Task: find the share of Sn replaced by Pb at which the band gap of Sn2SeS (single layer) reaches 1.002 eV, within 0.002 eV. Calculations with LDA in VASP answer this. The available settings are 0, 25, 50 and 75 %, and nothing in between can be run.

Run one: 25 %, giving 0.995 eV. The value falls short of the target. To find the direction, a second run is made at 50 %. Result: 1.001 eV. This lies within the tolerance. Done in two runs.